The question is which of 9 crystals that contain silicon has a minimum direct gap of 4.1 eV, within 0.1 eV. To answer it, the minimum direct gap is calculated with r2SCAN+D4 in VASP 6.6.1, one candidate after the other. Below, the formation energy of each candidate is given as found in earlier calculations.

```
candidate        formation energy (eV/atom)
Si3N4 (P6_3/m)                       -1.392
SiO2 (I4_1/amd)                      -2.903
SiO2 (P3_221)                        -3.087
SiO2 (P6_222)                        -3.075
Si3N4 (Fd-3m)                        -1.248
ZnSiN2 (R3m)                         -0.731
SiO2 (P4_12_12)                      -3.073
Si3N4 (I-43d)                        -1.301
SiO2 (P3_121)                        -3.087
```

For crystals that contain silicon, earlier results suggest that the formation energy and the minimum direct gap tend to move in opposite directions. Candidates with a higher formation energy are therefore expected to have a smaller minimum direct gap. The first candidate is Si3N4 (I-43d), and its minimum direct gap comes out as 4.9 eV. To bring the value down, the search moves to a higher formation energy. With -0.731 eV/atom, ZnSiN2 is chosen, and it gives 1.2 eV. A linear estimate from the last two results places the target near a formation energy of -1.178 eV/atom. The closest remaining candidate is Si3N4 (Fd-3m) (-1.248 eV/atom), which yields 4.1 eV. With this result, the search has found its crystal after three runs.